At which biaxial strain in the (001) plane does the minimum optical phonon frequency of SiO2 (rutile) reach 219.80 cm⁻¹, within 0.50 cm⁻¹? This was determined with PBEsol calculations in VASP 6.6.1. Runs are restricted to -0.75, 0, +0.75 and +1.5 %.

The search begins at +1.5 %, where the result is 222.65 cm⁻¹. Here the opening run sat at a limit of the range and came out too high. The search therefore turns to the remaining side, where 0 % gives 216.66 cm⁻¹.

Next, +0.75 % is chosen as the available setting nearest to +0.79 %, where a straight line through the last two results meets the target. It gives 219.73 cm⁻¹. With this value inside the tolerance, the search is complete.